Which of 14 bismuth-doped crystals has a change in volume per atom of 4.79 %, within 0.20 %? We calculate the change in volume per atom one candidate at a time with LDA in CP2K 2026.2.

For each candidate, the distance to the site's neighbours is known from earlier calculations and is shown below.

| candidate | crystal structure | defect | mean distance to neighbours (Å) |
|---|---|---|---|
| TiN | rock salt | Bi-doped, cell of 32 atoms | 2.25 |
| Sn3TeSe2 | P-3m1 | Bi-doped, cell of 24 atoms | 3.06 |
| As2Te3 | R-3m | Bi-doped, cell of 35 atoms | 2.93 |
| MgPb2 | P-6m2 | Bi-doped, cell of 24 atoms | 3.32 |
| Si3Ge5Sn2 | R3m | Bi-doped, cell of 30 atoms | 2.73 |
| PbO | P6_3mc | Bi-doped, cell of 32 atoms | 2.22 |
| HgTe | zinc blende | Bi-doped, cell of 32 atoms | 2.78 |
| Ge2Sb2Te5 | P-3m1 | Bi-doped, cell of 36 atoms | 2.97 |
| Sb2TeSe2 | R3m | Bi-doped, +3% biaxial strain in the (0001) plane, cell of 35 atoms | 3.01 |
| TiMoTe2Se2 | P3m1 | Bi-doped, cell of 24 atoms | 2.86 |
| Sb4Te3Se3 | P1 | Bi-doped, cell of 30 atoms | 3.07 |
| Si9Ge | R3m | Bi-doped, cell of 40 atoms | 2.59 |
| Si4GeSn3 | P-43m | Bi-doped, cell of 32 atoms | 2.70 |
| SnSb2Te2Se2 | R-3m | Bi-doped, cell of 28 atoms | 2.94 |

Earlier results for bismuth-doped crystals show that those with a larger distance to the site's neighbours mostly have a smaller change in volume per atom. This guides the choice of candidates.

Starting with Bi-doped Sb4Te3Se3, we obtain -0.64 %. Since the value is below the target, we turn to Bi-doped TiN, with a smaller distance to the site's neighbours of 2.25 Å. It returns 4.91 %. This is within the tolerance, so this crystal is the one sought.